**Identifying a crystal with a given maximum zone-centre phonon frequency without LO shift among crystals of space group Cm**

We search 12 crystals of space group Cm for one with a maximum zone-centre phonon frequency without LO shift of 161.89 cm⁻¹ to within 20.00 cm⁻¹. Candidates are calculated one after another using PBEsol in the unnamed plane-wave code. For each candidate, the bulk modulus from earlier calculations is given in the table below.

| candidate | bulk modulus (GPa) |
|---|---|
| GaIn3Sb4 | 44.49 |
| Ti3VO8 | 195.28 |
| TaNbSb2 | 144.19 |
| Al4SbAs2P | 69.30 |
| AlGaInP3 | 79.01 |
| Sc3AlGaN5 | 214.50 |
| Sc3AlBN5 | 185.21 |
| Ge2SnTe2Se | 41.95 |
| AlGaIn2Sb3As | 50.00 |
| AlB5As2P4 | 137.60 |
| Al5BP6 | 94.68 |
| Al6SbAsP4 | 77.36 |

Among crystals of space group Cm, a higher bulk modulus has mostly gone together with a higher maximum zone-centre phonon frequency without LO shift in earlier results, and the choice of candidates is guided by this.

We start with Ti3VO8, which gives 825.06 cm⁻¹.

With the result above the target, we continue with AlGaIn2Sb3As, whose bulk modulus is lower at 50.00 GPa. It gives 322.14 cm⁻¹.

Since the result is too high, the next candidate should have a lower bulk modulus. We choose Ge2SnTe2Se, with 41.95 GPa, and obtain 169.60 cm⁻¹.

This crystal matches the target of 161.89 cm⁻¹ within the tolerance and is the one that was looked for.